It is to be determined at which biaxial strain in the (100) plane the density of Ge2Bi2Te5 (Cm) reaches 6.44 g/cm³, within 0.01 g/cm³. This is answered by calculations with MACE-MPA-0 in MACE 0.3.16. Calculations can be performed only at -0.8, 0, +0.8 and +1.6 %.

A first calculation at 0 % yields 6.57 g/cm³. Because stretching a crystal usually lowers its density and the current value is too high, +0.8 % is chosen for the next run. It yields 6.50 g/cm³.

The last two runs are joined by a straight line, which meets the target at roughly +1.49 %. A run at +1.6 %, the nearest available setting, yields 6.43 g/cm³. The target is thereby met within the tolerance, so no further runs are made.